### Finding the strain along [0001] under uniaxial stress that gives Co7W3Mo3 (R3m) the wanted density

The goal is to find the strain along [0001] under uniaxial stress at which the density for Co7W3Mo3 (R3m) comes to 12.332 g/cm³, within 0.010 g/cm³. I ran PET-OMat-S calculations in UPET 0.3.1 at several settings. Only 0, +1, +2 and +3 % are available as settings for the runs, so intermediate values can't be checked directly.

The first setting tried is 0 %, which gives 12.556 g/cm³. As the value is too high and stretching a crystal usually lowers its density, the search shifts to +1 %. That run gave 12.484 g/cm³. A straight line through the last two runs hits the target at about +3.1 %. The nearest setting available is +3 %, which gives 12.339 g/cm³. Good enough, as it's inside the tolerance, and the search ends there.